Among 12 crystals of space group Pm that contain carbon, we look for one whose bulk modulus equals 86.6 GPa, within 10.0 GPa, calculating one candidate after another with MACE-MPA-0 in MACE 0.3.16. For each candidate, earlier calculations supply the formation energy, shown in the table that follows.

```
candidate	formation energy (eV/atom)
Si6SnC	0.178
Hf2Ta3NbC6	-0.795
Ta4NbCr3C4	-0.375
Nb3WC2N2	-0.496
TaNbC2	-0.122
Ta4NbW3C4	-0.408
Ta3Nb3C4N2	-0.427
Ti2Nb2CN	-0.876
Si5SnC6	-0.042
NbV2CN2	-0.586
Si4Ge3Sn3PbC5	0.463
Ta4NbMo3C4	-0.437
```

The choice follows a trend in earlier results for crystals of space group Pm that contain carbon: where the formation energy is higher, the bulk modulus is mostly lower.

The search begins with Ta3Nb3C4N2. Its bulk modulus comes out at 268.1 GPa.

Too high, so we turn to Si4Ge3Sn3PbC5, whose formation energy of 0.463 eV/atom is higher. It gives 88.8 GPa.

The search therefore ends with this crystal as the one sought.